Finding the biaxial strain in the (001) plane that gives SrCaTi2O6 (I-42m) the wanted band gap

Question: at which biaxial strain in the (001) plane does SrCaTi2O6 (I-42m) reach a band gap of 2.805 eV, to within 0.010 eV? The answer comes from r2SCAN+D3(BJ)-ATM calculations run in the unnamed plane-wave code. We only have calculations at -3.6, -2.4, -1.2 and 0 %, so those are the settings to choose from.

Starting at -2.4 %, we get 2.755 eV.

This is too low. A single run can't tell us which way to move, so the next run is at 0 %, giving 2.613 eV.

A linear estimate from the last two runs points to about -3.2 %. We use -3.6 %, the closest setting available, and get 2.807 eV.

It is within the tolerance, so the search is done after three runs.